Target: a shear modulus of 9.14 GPa, within 1.00 GPa. Candidates: 12 crystals of three elements. Method: vdW-DF-cx in SIESTA, one calculation per candidate. Here is the mean nearest-neighbour distance for each candidate, taken from earlier calculations.

```
candidate         structure  mean nearest-neighbour distance (Å)
HgPbTe2                R-3m                                3.095
Na2BrF               P4/mmm                                2.768
CsSnBr3    cubic perovskite                                3.162
LiIn2Pt             Heusler                                2.853
Cd2I3Cl                R-3m                                2.874
W2MoO9                 Cmmm                                1.909
NaLi2P              Heusler                                2.731
Li2InPt               F-43m                                2.757
AgGaS2                P-4m2                                2.374
LaAuO3     cubic perovskite                                2.239
GaInS2                  R3m                                2.464
MgZnSe2                R-3m                                2.700
```

Among crystals of three elements, a larger mean nearest-neighbour distance has mostly gone with a lower shear modulus in earlier results. That is used here to pick candidates.

The first candidate is LiIn2Pt, with a shear modulus of 29.58 GPa.

That is too high, so a crystal with a larger mean nearest-neighbour distance is next: CsSnBr3, whose mean nearest-neighbour distance is 3.162 Å. It gives 9.98 GPa.

This crystal meets the target, so the search is done.